Question: which of 14 crystals of four elements has a mean nearest-neighbour distance of 1.7913 Å, within 0.0300 Å? The mean nearest-neighbour distance is calculated with WC in SIESTA, one candidate at a time.

The mean atomic mass of each candidate is already known:

```
candidate,mean atomic mass (u)
AlInSbN (R3m),69
Ga3CuP2Se2 (P-4m2),62
SrZr2SnO6 (Pmm2),48
Zr2TiGeO8 (I-4),36
SiGeSn2C4 (P-4m2),48
LiSbSeO (R3m),56
La3Sc2TiO9 (Cmmm),47
ZnCd2HgS4 (Cm),77
ZrVPd2Si4 (Pmmm),58
Al2Ga3InP6 (P3m1),47
HfTiGe2O8 (I-4m2),42
GaSb2AsP2 (Imm2),75
Ba6AgBiN2 (P-6m2),117
Ba2YTaO6 (C2/m),64
```

In crystals of four elements, the mean nearest-neighbour distance is mostly larger where the mean atomic mass is higher. Earlier results show this, and we use it to choose. The search begins with AlInSbN, whose mean nearest-neighbour distance is 2.1704 Å. The last result is too high. So a crystal with a lower mean atomic mass is next: HfTiGe2O8, with 42 u. It gives 1.8120 Å. This crystal matches the target 1.7913 Å. The search stops after two runs.